Using r2SCAN in the unnamed code, we calculate the gap between filled and empty levels of 12 phosphorus-doped crystals one at a time until one reaches 1.052 eV, within 0.040 eV. We begin from the changes in volume per atom obtained in earlier calculations, shown for each candidate in the table that follows.

| candidate | crystal structure | defect | change in volume (%) |
|---|---|---|---|
| InAs | I-4m2 | P-doped, −3% biaxial strain in the (001) plane, cell of 32 atoms | -0.419 |
| Zn4Cd2Te3S3 | Cm | P-doped, cell of 36 atoms | -2.213 |
| CsBe2BO3F2 | R32 | P-doped, cell of 36 atoms | 4.208 |
| Tl3SbS3 | R3m | P-doped, cell of 28 atoms | -0.234 |
| Cu2S | Cmcm | P-doped, cell of 24 atoms | -0.141 |
| HgSe | zinc blende | P-doped, cell of 54 atoms | -0.716 |
| CdCu2SnS4 | I-42m | P-doped, cell of 32 atoms | 0.106 |
| SrCa4O5 | C2/m | P-doped, cell of 30 atoms | 5.219 |
| Cu2ZnSnS4 | Pmn2_1 | P-doped, cell of 32 atoms | 0.177 |
| Ba3SrH6Se12N2 | P-6 | P-doped, cell of 24 atoms | -0.043 |
| Mg3BN3 | P6_3/mmc | P-doped, cell of 56 atoms | 3.647 |
| CuPb2TeO6 | I4/m | P-doped, cell of 50 atoms | 4.615 |

To decide which candidate to try, we rely on earlier results for phosphorus-doped crystals, in which those with a larger change in volume per atom mostly also have a larger gap between filled and empty levels.

For the first candidate, P-doped HgSe, the calculation gives 0.000 eV.

The result is too low, so we pick P-doped Mg3BN3, which has a larger change in volume per atom of 3.647 %. Its calculation gives 1.076 eV.

We have therefore found the crystal in question and can stop here.